I have 14 crystals that contain iron to choose from and want one with a longitudinal speed of sound of 4.881 km/s, within 0.040 km/s. The longitudinal speed of sound is calculated with EAM in LAMMPS 22 Jul 2025, candidate by candidate. From earlier calculations I already know the mean nearest-neighbour distance of each candidate:

```json
[
  {"candidate": "FeNi4Pd2Pt", "structure": "P4mm", "mean nearest-neighbour distance (Å)": 2.509},
  {"candidate": "FeCo2Ni", "structure": "P4/mmm", "mean nearest-neighbour distance (Å)": 2.511},
  {"candidate": "FeCo2Pt", "structure": "Pmm2", "mean nearest-neighbour distance (Å)": 2.499},
  {"candidate": "Fe2Co2Ni3Pd", "structure": "Pmm2", "mean nearest-neighbour distance (Å)": 2.517},
  {"candidate": "Fe2Pd", "structure": "P-6m2", "mean nearest-neighbour distance (Å)": 2.596},
  {"candidate": "FePdPt2", "structure": "P4/mmm", "mean nearest-neighbour distance (Å)": 2.690},
  {"candidate": "Fe2Ni5Pt", "structure": "Pmm2", "mean nearest-neighbour distance (Å)": 2.493},
  {"candidate": "FeCoNiPd", "structure": "P2/m", "mean nearest-neighbour distance (Å)": 2.583},
  {"candidate": "FeNi2", "structure": "CdI2 type", "mean nearest-neighbour distance (Å)": 2.503},
  {"candidate": "Fe3Co2Pt", "structure": "P-3m1", "mean nearest-neighbour distance (Å)": 2.440},
  {"candidate": "FeNi6", "structure": "C2/m", "mean nearest-neighbour distance (Å)": 2.490},
  {"candidate": "FeNi6Pt", "structure": "P4/mmm", "mean nearest-neighbour distance (Å)": 2.489},
  {"candidate": "Fe5Ni", "structure": "Cmmm", "mean nearest-neighbour distance (Å)": 2.443},
  {"candidate": "Fe2CoPt", "structure": "Cmmm", "mean nearest-neighbour distance (Å)": 2.558}
]
```

Among crystals that contain iron, a larger mean nearest-neighbour distance mostly goes with a lower longitudinal speed of sound, as earlier results show. This tells me which candidate to try.

I start with FeCo2Pt, whose longitudinal speed of sound comes out as 4.462 km/s. Too low, so the next candidate should have a smaller mean nearest-neighbour distance. I pick Fe3Co2Pt, with 2.440 Å, which gives 5.383 km/s. Fitting a straight line through the two latest results, I estimate a mean nearest-neighbour distance of about 2.472 Å. No remaining crystal is closer than FeNi6Pt, with 2.489 Å, which gives 5.006 km/s. Since the value is too high, I choose a crystal with a larger mean nearest-neighbour distance, namely Fe2Ni5Pt at 2.493 Å. Its result is 4.851 km/s. With this crystal I have found the one with 4.881 km/s, after four runs in all.